Which of these 9 crystals that contain oxygen comes to an effective electron mass of 0.81 mₑ within 0.02 mₑ? Candidates are taken one at a time, with LMBJ calculations in VASP. The crystal structures had been relaxed beforehand with r2SCAN.

Values of minimum direct gap already calculated for the candidates:

| candidate | structure | minimum direct gap (eV) |
|---|---|---|
| BaHfSb2O8 | P-3m1 | 4.70 |
| Si2GeSnO8 | Cmmm | 4.46 |
| SrCd2O3 | Immm | 2.46 |
| Zn3CdO4 | R-3m | 2.23 |
| SrZn2O3 | Immm | 3.89 |
| CaZn3O4 | R-3m | 3.70 |
| BaHfP2O8 | P-3m1 | 6.57 |
| Zr3HfO8 | R-3m | 5.15 |
| SrCa2O3 | Immm | 4.96 |

Earlier results for crystals that contain oxygen show that those with a larger minimum direct gap mostly have a larger effective electron mass, which guides the choice here.

The first candidate is Si2GeSnO8, and its effective electron mass comes out as 0.37 mₑ. Below target, hence a candidate with a larger minimum direct gap: BaHfP2O8, with 6.57 eV, giving 0.91 mₑ. Too high. Moving to a smaller minimum direct gap, we try SrCa2O3 (4.96 eV), which gives 0.80 mₑ. This crystal meets the target of 0.81 mₑ, so no further candidates need checking.